Target degree of spin polarisation near the Fermi level: a search through crystals that contain hafnium

Calculations with PBE in CP2K were run on 11 crystals that contain hafnium, one at a time, to find one whose degree of spin polarisation near the Fermi level reached 57 % within 4 %.

The mean nearest-neighbour distance of each candidate was already known from earlier calculations:

```
candidate   structure  mean nearest-neighbour distance (Å)
Sr2HfRuO6        C2/m                                 2.13
Sr2HfRuO6        I4/m                                 2.15
HfV2O6             C2                                 1.80
Ba2HfVO6       P4/mmm                                 2.19
HfVO4            R-3m                                 2.09
HfMoSe4        P4/mmm                                 2.77
HfCrCN            R3m                                 2.16
HfCo2Pt2       I4/mmm                                 2.58
BaSrHfRuO6      F-43m                                 2.20
HfCo        CsCl type                                 2.74
Hf3VCN3          Amm2                                 2.21
```

The next candidate was chosen using earlier results for crystals that contain hafnium, in which a larger mean nearest-neighbour distance mostly came with a lower degree of spin polarisation near the Fermi level.

1. A first calculation on HfVO4 gave a degree of spin polarisation near the Fermi level of 100 %.
2. To bring the value down toward the target, a larger mean nearest-neighbour distance was tried: HfCo2Pt2, at 2.58 Å, which gave 43 %.
3. Since the value was too low, the next candidate needed a smaller mean nearest-neighbour distance. Hf3VCN3, at 2.21 Å, was run and gave 7 %.
4. Contrary to the guide, Hf3VCN3 gave a result further from the target, which showed that the mean nearest-neighbour distance was not all that counted. Search continued. To bring the value up toward the target, a smaller mean nearest-neighbour distance was tried: Sr2HfRuO6 (C2/m), at 2.13 Å, which gave 99 %.
5. From a straight line through the last two points, the target lay at a mean nearest-neighbour distance of about 2.17 Å. HfCrCN, at 2.16 Å, was the closest match left, and it gave 58 %.

That matched the target of 57 % within the tolerance, and the search among crystals stopped here.